The question is: what pressure brings the mean nearest-neighbour distance of Sc2GaN3 (Immm) to 2.1580 Å, to within 0.0030 Å? The calculations use PET-OMat-S+D3(BJ) in UPET 0.3.1. For this question, the set of allowed settings is fixed: 0, 5, 10 and 20 GPa.

We start at 0 GPa. The result is 2.1727 Å. The next run uses 5 GPa and gives 2.1567 Å. This choice follows from two facts: the value so far is too high, and pressure usually brings the atoms closer together. The value is close enough to the target of 2.1580 Å, so no further run is needed. If we interpolate between the runs, the setting for exactly 2.1580 Å is about 4.59 GPa.